Calculations with MACE-MPA-0+D3(BJ), run in MACE 0.3.16, can tell us at which biaxial strain in the (11-20) plane the volume per atom of HgSe (P3_221) comes to 27.09 Å³, within a tolerance of 0.10 Å³. Only the following settings can be computed: -1.5, 0, +1.5 and +3 %.

At 0 %, the starting point, the result is 26.32 Å³. The value so far is too low. Since stretching a crystal usually gives it more volume, the next setting to try is +3 %, on the side this points to. It gives 27.27 Å³. One of the runs at 0 % and +3 % is above the target and the other below it. A run at +1.5 %, in between, gives 26.77 Å³. No available setting hits the target. The neighbouring settings +1.5 % and +3 % bracket 27.09 Å³, yet both results miss it by more than the tolerance allows. The nearest is +3 %, which gives 27.27 Å³, and a linear estimate between them places the target at roughly +2.5 %.